Search of crystals of two elements for a crystal of given elastic constant C33

This brief looks among 12 crystals of two elements for one with an elastic constant C33 of 167.1 GPa, with a tolerance of 20.0 GPa. Runs use PET-OMAD-S in UPET 0.3.1, one candidate at a time.

Known volumes per atom from earlier calculations, one per candidate:

```
candidate  structure  volume per atom (Å³)
NbTe4         P4/mcc                  28.7
Al4C3           R-3m                  11.5
Al4Ag3        I4/mmm                  16.3
SnC         wurtzite                  15.9
SiC         wurtzite                  10.4
ZrAg          P4/nmm                  19.4
NbMo4           R-3m                  16.2
MgTe        wurtzite                  33.3
Si7Sn5          P3m1                  25.5
HfO2          rutile                  12.4
InP         wurtzite                  25.4
HfAg          P4/nmm                  18.8
```

Within crystals of two elements, earlier results link a larger volume per atom to a lower elastic constant C33 in most cases. I let this steer the search. My first run is for HfO2. The elastic constant C33 is 462.7 GPa. The result is above the target. Next is InP, whose volume per atom is larger at 25.4 Å³. It gives 119.3 GPa. That is too low, so I turn to a crystal with a smaller volume per atom: ZrAg, at 19.4 Å³. It gives 155.3 GPa. This crystal meets the target, which ends the search after three runs.